Density of Al2O3 (C2/m) as a function of share of Al replaced by Ga

Problem: find the share of Al replaced by Ga at which the density of Al2O3 (C2/m) reaches 5.134 g/cm³ within 0.100 g/cm³. The density is calculated with MACE-MPA-0+D3(BJ) in MACE. Calculations are available only at the following settings: 0, 25, 50, 75 and 100 %.

The first run, at 100 %, gives 5.806 g/cm³. With 50 %, the next run gives 4.823 g/cm³. This setting was chosen because the first run, made at the outermost available setting, gave a value above the target, which leaves settings on one side only. A straight line through the two most recent runs puts the target at roughly 66 %. The next run uses 75 %, the closest possible setting, and yields 5.335 g/cm³. Between the neighbouring settings 50 % and 75 % the result passes 5.134 g/cm³, yet both results lie outside the tolerance. The best available setting is 75 %, giving 5.335 g/cm³. A linear estimate puts the target at roughly 65 %.

All runs described above are listed below in the order in which they were made.

```json
[
  {"share replaced (%)": 100, "density (g/cm³)": 5.806},
  {"share replaced (%)": 50, "density (g/cm³)": 4.823},
  {"share replaced (%)": 75, "density (g/cm³)": 5.335}
]
```